# Adjustment of biaxial strain in the (010) plane to set the density of Zr2TiPb3O9 (Pm)

The density of Zr2TiPb3O9 (Pm) was to be brought to 7.92 g/cm³, within 0.02 g/cm³, by choice of the biaxial strain in the (010) plane. The runs used r2SCAN in VASP. Only the settings -1.6, -0.8, 0, +0.8 and +1.6 % were available for the runs.

At 0 %, the first run gave 7.83 g/cm³. So far the value had been too low. It is known that stretching a crystal usually lowers its density. On that basis −0.8 % was chosen next, and it gave 7.91 g/cm³. This was close enough to 7.92 g/cm³, and the search was closed after two runs.